Calculations with HSE03 in VASP 6.6.1 are used to find which of 9 crystals of two elements has a band gap of 5.2 eV to within 0.2 eV, treating one candidate at a time. The crystal structures had been relaxed with PBEsol beforehand.

Values of mean atomic mass, already available for each candidate, are as follows.

| candidate | structure | mean atomic mass (u) |
|---|---|---|
| HgTe | zinc blende | 164.09 |
| RbH | rock salt | 43.24 |
| RuGe | CsCl type | 86.85 |
| La2O3 | P-3m1 | 65.16 |
| TiO2 | P3_221 | 26.62 |
| CuH | wurtzite | 32.28 |
| Sc2O3 | R-3 | 27.58 |
| SiGe7 | P3m1 | 67.06 |
| FePt | P4/mmm | 125.46 |

Earlier results for crystals of two elements show that those with a higher mean atomic mass mostly have a smaller band gap. This guides the choice of candidates.

The first candidate is HgTe, with a calculated band gap of 0.0 eV.

The result lies below the target. Moving to a lower mean atomic mass, the next candidate is La2O3 (65.16 u), which gives 5.1 eV.

The crystal thus meets the target of 5.2 eV, and the search concludes.